**What pressure brings the lattice parameter c of SrY2TiO6 (R32) to a target value**

Here the goal is a lattice parameter c of 14.54 Å for SrY2TiO6 (R32), within 0.03 Å, and the setting to vary is pressure. All runs use PBEsol in Quantum ESPRESSO. Keep in mind that calculations could only be done for 0, 2, 4 and 8 GPa.

The first run, at 0 GPa, gives 14.92 Å.

The value so far is too high. Since pressure usually shortens the lattice parameters, the next setting to try is 4 GPa, which gave 14.55 Å. At 4 GPa, with 14.55 Å, the target of 14.54 Å is met. In total it took two runs.